For Si3N4 (P31c), we seek the biaxial strain in the (10-10) plane giving a minimum direct gap of 4.647 eV, with a tolerance of 0.009 eV, from PW91 calculations carried out in VASP 6.6.1. Prior to these calculations, the structures were relaxed with PBEsol. Calculations are available only at -1.5, -1, -0.5 and 0 %.

We begin at -1.5 %, which gives 4.590 eV.

At the extreme setting the first result was too low, which leaves settings on one side only. The next run, at -1 %, gave 4.649 eV. With this, the search for 4.647 eV is complete after two runs.